Candidate by candidate, HSE06 calculations in VASP test 12 crystals that contain indium for a band gap within 0.10 eV of 1.86 eV. We take the structures as relaxed with PBEsol and do not relax them again. The search can draw on the mean atomic mass, known for all candidates and listed below.

```
candidate,mean atomic mass (u)
Cs2AlInCl6 (Fm-3m),62.03
YInTeSe (R3m),102.57
AlGa3In2As3P3 (Cm),65.29
Y2InCu3O6 (C2/m),48.27
Al5InAs6 (Cm),58.27
Al2GaInP4 (R3m),45.30
Cs2InAgBrCl5 (I4mm),74.57
Sc2InN3 (I-4m2),41.13
ScInO3 (P3m1),41.55
In2CdSe4 (I-4),93.99
Y6GaInC2 (Fm-3m),74.20
ScInSi2O7 (C2/m),29.81
```

For crystals that contain indium, earlier results link the two properties in opposite directions: where the mean atomic mass is higher, the band gap is mostly smaller. That pattern steers the search. The first candidate is Y6GaInC2, and its band gap comes out at 0.00 eV. The result falls short. The next candidate, Al2GaInP4, has a lower mean atomic mass of 45.30 u and yields 1.86 eV. The result meets the target of 1.86 eV, so this crystal is the answer.